At which thickness of a film with (111) faces does the electron affinity of Ba2Si (antifluorite) reach 0.412 eV, within 0.004 eV? Calculations with PBEsol in SIESTA are used to answer this question. Within this study, a crystal can be computed at 4.6, 9.3, 13.9 and 18.5 Å only.

At 9.3 Å, the starting point, the calculation returns 0.402 eV. Too low, then, though one run cannot tell which way to adjust. A second run at 13.9 Å produces 0.411 eV. This meets the target within the tolerance, and two runs were needed in all.